Exercise: the density of Gd3AlC (Pm-3m) as a function of the biaxial strain in the (001) plane

Suppose we need Gd3AlC (Pm-3m) with a density of 6.960 g/cm³, within 0.005 g/cm³. Which biaxial strain in the (001) plane achieves this? Calculations with CHGNet 0.3.0 in the chgnet package will tell. Calculations are available only at the following settings: -0.5, 0, +0.5 and +1 %.

Starting at 0 %, the calculation yields 6.995 g/cm³. Physics tells us that stretching a crystal usually lowers its density. With the current value too high, the search moves to +1 %, which gives 6.931 g/cm³.

Drawing a straight line through the last two points gives an estimate of about +0.55 %. We run the nearest setting, +0.5 %, and get 6.961 g/cm³. That value lies close enough to the target of 6.960 g/cm³, and the search stops after three runs.